## Search among films with (100) faces that contain oxygen for a given electron affinity

Which of the 11 films with (100) faces that contain oxygen reaches an electron affinity of 4.95 eV, within 0.10 eV? To answer this, PBE calculations in VASP 6.6.1 are run for one candidate at a time. Structures used here come from an earlier relaxation with PBEsol. Listed below is the band gap of every candidate, as obtained in earlier calculations.

| candidate | crystal structure | film | band gap (eV) |
|---|---|---|---|
| HfGeO4(100) | Cmmm | 13.0 Å | 1.2 |
| LaNbSi2O8(100) | I-4m2 | 6.9 Å | 2.7 |
| Zr2SeO3(100) | – | 10 Å, Se at the surface | 0.7 |
| HfSiO4(100) | Pmn2_1 | 8.9 Å | 3.1 |
| CdSO4(100) | Pmn2_1 | 16.3 Å | 3.0 |
| BaBiBrO2(100) | I4mm | 6.1 Å | 1.6 |
| TaNO(100) | C2/m | 18.7 Å | 2.2 |
| GeO2(100) | – | 11 Å, O at the surface | 2.2 |
| HfMoO5(100) | Pmn2_1 | 9.6 Å | 1.5 |
| BaSrHf2O6(100) | I-42m | 5.8 Å | 3.5 |
| Mg5Zn2O7(100) | C2/m | 9.4 Å | 2.0 |

In earlier results for films with (100) faces that contain oxygen, the electron affinity is mostly smaller where the band gap is larger. This is used to choose the next candidate. First in line is CdSO4(100), whose electron affinity is 4.59 eV. With the result too low, LaNbSi2O8(100) is chosen for its smaller band gap of 2.7 eV. It yields 4.51 eV. With LaNbSi2O8(100), the result moves away from the target, so the band gap cannot be all that matters. The search proceeds. Since the result is below the target, the next candidate has a smaller band gap. The choice is TaNO(100) (2.2 eV), which gives 4.58 eV. Too low. Next comes Mg5Zn2O7(100), whose band gap is smaller, at 2.0 eV, and its result is 2.57 eV. This does not follow the rule of thumb: Mg5Zn2O7(100) lies further from the target than before, so more than the band gap is involved. The search continues. With the result too low, Zr2SeO3(100) is chosen for its smaller band gap of 0.7 eV. It yields 4.97 eV. Here the search stops, since this crystal meets the target within the tolerance.